This section searches 9 crystals of three elements for one with an elastic constant C44 of 36 GPa. A deviation of 1 GPa is allowed. Each candidate is calculated separately with PBE+D3 in VASP.

The next table shows one value per candidate. It is the mean nearest-neighbour distance, taken from earlier calculations.

| candidate | mean nearest-neighbour distance (Å) |
|---|---|
| CsPbCl3 (cubic perovskite) | 3.07 |
| ZnSiN2 (R-3m) | 1.99 |
| Zn2TeS (P-4m2) | 2.44 |
| LaHS (P4/nmm) | 2.63 |
| ZnGeN2 (R-3m) | 2.09 |
| CsHgCl3 (cubic perovskite) | 2.91 |
| CsCuCl3 (cubic perovskite) | 2.69 |
| Cd2TeS (P-4m2) | 2.64 |
| Al3SbAs2 (I-4m2) | 2.52 |

The choice of candidate follows earlier results. For crystals of three elements, the elastic constant C44 mostly falls as the mean nearest-neighbour distance rises. I started with ZnGeN2. The calculation gives 46 GPa. This is too high. The next choice is Zn2TeS, which has a larger mean nearest-neighbour distance of 2.44 Å. Its result is 36 GPa. This crystal meets the target. No further candidates need to be checked.